Of 14 crystals of space group P3m1 that contain silver, the aim was to identify one with a maximum zone-centre phonon frequency without LO shift of 286 cm⁻¹, to within 6 cm⁻¹. The maximum zone-centre phonon frequency without LO shift was obtained with PET-OMat-S in UPET, candidate by candidate. Earlier calculations had provided the mean nearest-neighbour distance for every candidate. These values are given in the following table.

```
candidate   mean nearest-neighbour distance (Å)
Ga2Cu3Ag                                 2.6185
In3Ag5Au4                                2.8758
CuAgCl2                                  2.3813
In2Ag2Bi                                 2.9484
In2Cu3Ag                                 2.6520
Co5Ni4Ag                                 2.4644
Ag2AuSb                                  2.9364
NiCuAg                                   2.5557
CoCu2Ag                                  2.5637
CdAg2Au                                  2.9267
Al2Cu3Ag                                 2.6015
Ni2Ag7Sn3                                2.8058
InCuAgPd                                 2.7212
CoAgAu4Sn6                               2.7641
```

For crystals of space group P3m1 that contain silver, a larger mean nearest-neighbour distance had mostly coincided with a lower maximum zone-centre phonon frequency without LO shift in earlier results, so candidates were selected with this in mind.

The search began with InCuAgPd, which gave 201 cm⁻¹. The result was too low. A candidate with a smaller mean nearest-neighbour distance was therefore chosen, Co5Ni4Ag at 2.4644 Å, and it gave 288 cm⁻¹. This crystal met the target within the tolerance, which concluded the search after two runs.